Among 13 crystals that contain lead, one is sought whose maximum zone-centre phonon frequency without LO shift equals 396 cm⁻¹ to within 30 cm⁻¹. Calculations with PET-MAD-S 1.6 in UPET are made for a single candidate at a time.

The mean nearest-neighbour distance of each candidate is known from earlier calculations and is listed below.

<table>
<tr><th>candidate</th><th>mean nearest-neighbour distance (Å)</th></tr>
<tr><td>GePbB12 (P4/mmm)</td><td>1.869</td></tr>
<tr><td>Sr2Ag2PbAs (P-6m2)</td><td>2.943</td></tr>
<tr><td>Sn5PbS6 (C2/m)</td><td>2.864</td></tr>
<tr><td>SnPbBiAs (R3m)</td><td>2.848</td></tr>
<tr><td>Pb2SeS (C2/m)</td><td>3.019</td></tr>
<tr><td>Ba2SrPbO (P4/mmm)</td><td>2.899</td></tr>
<tr><td>HgPbS2 (R-3m)</td><td>2.844</td></tr>
<tr><td>Si5PbN8 (Pm)</td><td>1.759</td></tr>
<tr><td>ZnPb3Te3Se (R3m)</td><td>2.863</td></tr>
<tr><td>Pb2SbBr (P3m1)</td><td>3.126</td></tr>
<tr><td>Pb4Se3S (Pmmm)</td><td>3.047</td></tr>
<tr><td>Mg2PbSeS2 (P3m1)</td><td>2.552</td></tr>
<tr><td>Ba2GePbF12 (C2/m)</td><td>2.042</td></tr>
</table>

Earlier results for crystals that contain lead show that those with a larger mean nearest-neighbour distance mostly have a lower maximum zone-centre phonon frequency without LO shift, and this guides the choice of candidates.

The search starts with Pb4Se3S, which gives 174 cm⁻¹. Since the result is below the target, HgPbS2 is chosen next for its smaller mean nearest-neighbour distance of 2.844 Å. Its result is 238 cm⁻¹. This is too low, so a crystal with a smaller mean nearest-neighbour distance comes next: Mg2PbSeS2, whose mean nearest-neighbour distance is 2.552 Å. It gives 352 cm⁻¹. The result lies below the target. The next choice, Ba2GePbF12, has a smaller mean nearest-neighbour distance of 2.042 Å and gives 628 cm⁻¹. The search ends without a match. Judging by the results so far and the rule used to guide the search, the sought crystal should have a mean nearest-neighbour distance between 2.042 Å and 2.552 Å, yet none of the untried candidates falls within that range. The closest result was that of Mg2PbSeS2, at 352 cm⁻¹.